Which thickness of a film with (100) faces gives Al4GaAs5 (I-4) an ionisation energy of 4.647 eV, within 0.020 eV? Each run is a PBE calculation in CP2K. Geometry relaxation was done separately, with PBEsol. Runs are limited to 4.5, 9, 13.5 and 18 Å.

At 13.5 Å the calculation gives 4.932 eV.

Above target. To find the direction, a second run at 9 Å: 4.903 eV.

Still short of the target. Going further, to 4.5 Å, gives 4.644 eV.

This meets the target within the tolerance, and no further runs are needed.